### Matching a target electron affinity within a set of films with (11-20) faces

Search among 13 films with (11-20) faces for an electron affinity of 3.605 eV, within 0.050 eV. Method: PBEsol in GPAW, one candidate per run. Structures: relaxed with r2SCAN prior to these calculations.

The table below lists the band gap of every candidate, taken from earlier calculations.

| candidate | crystal structure | film | band gap (eV) |
|---|---|---|---|
| Cd2TeSe(11-20) | P3m1 | 8.9 Å | 1.533 |
| NaInSe2(11-20) | R-3m | 6.0 Å | 0.852 |
| AlSb(11-20) | wurtzite | 4.4 Å | 1.517 |
| Si3Ge2SnC2(11-20) | P3m1 | 3.6 Å | 1.004 |
| HgPbS2(11-20) | R3m | 6.1 Å | 1.309 |
| YTlS2(11-20) | R-3m | 5.9 Å | 0.886 |
| GePb2C(11-20) | R3m | 4.0 Å | 0.470 |
| Hg2SeS(11-20) | P3m1 | 10.6 Å | 0.575 |
| ZnHgTeSe(11-20) | P3m1 | 10.8 Å | 0.844 |
| AlP(11-20) | wurtzite | 15.4 Å | 1.844 |
| Zn2BeS3(11-20) | P3m1 | 5.5 Å | 2.612 |
| Sc2BiP(11-20) | P6_3/mmc | 3.8 Å | 0.598 |
| MgZnO2(11-20) | P3m1 | 8.2 Å | 2.073 |

Among films with (11-20) faces, a larger band gap mostly goes with a smaller electron affinity, according to earlier results. The search uses this.

Candidate 1, HgPbS2(11-20): electron affinity 4.046 eV. Too high. Next is AlP(11-20), with the larger band gap of 1.844 eV, giving 3.722 eV. From a straight line through the last two points, the target corresponds to a band gap of about 2.037 eV. MgZnO2(11-20), at 2.073 eV, comes nearest among those left and yields 3.651 eV. This crystal is the one sought. Search complete.